Search over share of S replaced by Se for the target lattice parameter a of Hf2PS2Cl (single layer)

The question is which share of S replaced by Se gives Hf2PS2Cl (single layer) a lattice parameter a of 3.6416 Å, within 0.0010 Å. It was answered by calculations with PBEsol in GPAW 26.7.0. Bear in mind that we can only look at 0, 25, 50, 75 and 100 %, since those are the settings for which runs can be done here.

The search begins at 25 %, which gives 3.6382 Å. Too low so far, and one point is not enough to choose a direction. The second run, at 75 %, gives 3.6549 Å. Because the target lies between what 25 % and 75 % gave, we chose 50 %, which sits between the two, and got 3.6414 Å. This is within the tolerance of the target, so the search stops here after three runs.